For InBN2 (P-4m2), we look for the biaxial strain in the (110) plane that gives a minimum direct gap of 0.752 eV within 0.010 eV. Each run is a calculation with PBEsol in Quantum ESPRESSO. Calculations can be carried out only at the following settings: -1, -0.5, 0, +0.5 and +1 %.

The first run, at 0 %, gives 0.778 eV.

Too high so far. To find out which way the value moves, we try -1 % and obtain 0.801 eV.

According to a straight line through the last two points, the target lies at roughly +1.13 %. At +1 %, the nearest available setting, the value is 0.652 eV.

Between 0 % and +1 % the value passes the target. The setting +0.5 % in this interval is tried next and yields 0.714 eV.

The search ends without a setting that meets the tolerance. Between the neighbouring settings 0 % and +0.5 % the result passes the target of 0.752 eV, yet both results lie outside the tolerance. The best available is 0 %, which gives 0.778 eV, and a straight-line estimate puts the target at about +0.20 %.

The runs described in this section are listed below in chronological order.

| strain (%) | minimum direct gap (eV) |
|---|---|
| 0 | 0.778 |
| -1 | 0.801 |
| 1 | 0.652 |
| 0.5 | 0.714 |